## Finding the strain along [0001] under uniaxial stress at which Al3Pt2 (P-3m1) reaches a target transverse strain

For Al3Pt2 (P-3m1), which strain along [0001] under uniaxial stress brings the transverse strain to 0.3 %, within 0.1 %? We calculate it with PBEsol, using VASP 6.6.1. The settings we can actually compute are -2.4, -1.2, +1.2 and +2.4 %, and no others.

Run one, at +2.4 %: -0.6 %. The value so far is too low. Since a crystal that is stretched in one direction usually shrinks across it, the next setting to try is +1.2 %, and it gives -0.3 %.

Drawing a line through the last two points puts the target near -1.2 %. We take -1.2 %, the closest option, and get 0.3 %. That is within the tolerance, so the search stops here.

For reference, the table collects all runs from above in the order they were carried out.

```
strain (%)  transverse strain (%)
2.4                          -0.6
1.2                          -0.3
-1.2                          0.3
```